The aim is to identify, among 8 crystals of space group R3, a crystal whose minimum optical phonon frequency is 118.9 cm⁻¹ within 3.0 cm⁻¹. Calculations with PBEsol in CP2K are performed on one candidate at a time. Earlier calculations provide the volume per atom of each candidate, as listed in the following table.

```
candidate   volume per atom (Å³)
Ge7Te6Se                  26.696
Ti3WPb3O12                17.706
WSi3Pb3O12                16.544
WSn3Pb3O12                14.376
Sc3AlO6                   10.772
AlBi3O6                   14.511
AlIn3O6                   11.762
LuTaPb2O6                 15.155
```

Earlier results for crystals of space group R3 show that those with a larger volume per atom mostly have a lower minimum optical phonon frequency, and this tendency guides the choice of candidates. The search begins with WSn3Pb3O12, for which the calculation gives 52.6 cm⁻¹. Because this value is below the target, the next calculation concerns Sc3AlO6, whose volume per atom is smaller, at 10.772 Å³. It returns 216.6 cm⁻¹. According to a straight line through the two most recent results, the target corresponds to a volume per atom of about 12.919 Å³. The candidate closest to this value is AlIn3O6, with 11.762 Å³, and it produces 132.3 cm⁻¹. Taken together with the guiding rule, the results place the volume per atom of the desired crystal between 11.762 Å³ and 14.376 Å³, in keeping with the target of 118.9 cm⁻¹. No candidate yet to be examined has a volume per atom in this range, and the search therefore concluded without a result. Of the crystals computed, AlIn3O6 came closest, with 132.3 cm⁻¹.